**Finding a crystal with a given density of states near the Fermi level among crystals that contain zirconium**

Using PBEsol in VASP 6.6.1, we look for a crystal with a density of states near the Fermi level of 0.353 states/eV per atom, within 0.010 states/eV per atom, among 10 crystals that contain zirconium. The candidates are calculated one by one.

The table below lists the volume per atom for each candidate, taken from earlier calculations.

```
candidate          volume per atom (Å³)
ZrH2 (I4/mmm)                       8.9
Zr3HfC2N2 (Pmm2)                   12.2
ZrHf2TiN4 (I-4m2)                  11.0
Zr2Nb2MoC5 (R-3m)                  11.5
ZrMoN (P3m1)                       13.8
ZrTaCl6 (Fm-3m)                    28.9
Zr3HfC4 (Pm-3m)                    12.6
Zr2Nb2CN (P4mm)                    14.8
Zr2ZnNiGe2 (Immm)                  16.0
ZrTaC2 (P4/mmm)                    11.7
```

To choose the next candidate, we use a trend seen in earlier results for crystals that contain zirconium: those with a larger volume per atom mostly have a higher density of states near the Fermi level.

For Zr2Nb2CN, our first candidate, the calculation gives 0.687 states/eV per atom.

Since we are above the target, we move to a smaller volume per atom and try ZrH2, with a volume per atom of 8.9 Å³. This gives 0.192 states/eV per atom.

A linear estimate gives a volume per atom of about 10.8 Å³ for the target. The nearest remaining candidate is ZrHf2TiN4 (11.0 Å³), which gives 0.346 states/eV per atom.

The result is within the tolerance, and this crystal is the one the search was after.